Which of these 11 crystals of space group R-3c has a band gap of 5.90 eV, within 0.20 eV? We calculate the band gap with LAK in VASP 6.6.1, one candidate at a time. Keep in mind that the structures were not relaxed with the same method: the relaxation was done with PBEsol. For every candidate we already know the mean atomic mass, as the following table shows.

```
candidate,mean atomic mass (u)
ScBO3,20.8
FeBO3,22.9
CoCO3,23.8
MgCO3,16.9
LiNbO3,29.6
LaAlO3,42.8
MnCO3,23.0
CaCO3,20.0
ScBSe3,58.5
Ag2I3,119.3
Cs6Cl4O,86.8
```

Among crystals of space group R-3c, a higher mean atomic mass has mostly gone with a smaller band gap in earlier results. This tells us where to look first.

Our first calculation is for LaAlO3, with a result of 4.76 eV.

The result is below the target, so the next candidate should have a lower mean atomic mass. We take MnCO3, whose mean atomic mass is 23.0 u, and get 3.47 eV.

The result for MnCO3 moved away from the target, against the rule of thumb. So mean atomic mass is not all that counts, and we carry on with the search. Since we are below the target, we move to a lower mean atomic mass. The candidate is MgCO3 (16.9 u), and it gives 5.86 eV.

This crystal meets the target of 5.90 eV within the tolerance, so it is the one we were looking for. The search took three runs.